Tuning the strain normal to the plane of Si3SnC4 (P3m1) by biaxial strain in the (0001) plane

The aim was to find the biaxial strain in the (0001) plane at which the strain normal to the plane of Si3SnC4 (P3m1) reached 0.32 %, within 0.06 %. This was done with LAK calculations in VASP. Only the settings -3, -1.5, +1.5 and +3 % were available for the runs.

The first value obtained, at +1.5 %, was −0.30 %. The value so far was too low. Since a crystal that is stretched in a plane usually gets thinner across it, the next run used −1.5 %, which gave 0.31 %. Since this fell within the tolerance, the search stopped after two runs.